Biaxial strain in the (001) plane as a control on the volume per atom of Al5Cu3Pt2 (P4/mmm)

Using r2SCAN in the unnamed plane-wave code, we look for the biaxial strain in the (001) plane that brings the volume per atom of Al5Cu3Pt2 (P4/mmm) to 13.502 Å³, allowing a tolerance of 0.008 Å³. No settings other than -1.5, -0.75, 0, +0.75 and +1.5 % were considered in the runs.

We begin at 0 %, where the calculation yields 13.606 Å³. The current value is too high, and the physics offers a clear guide here: stretching a crystal usually gives it more volume. Following this, the search turns to -0.75 %, where the value is 13.521 Å³. The change was in the right direction but too small, so we go on to -1.5 % and obtain 13.502 Å³. This meets the target of 13.502 Å³ within the tolerance, which concludes the search after three runs.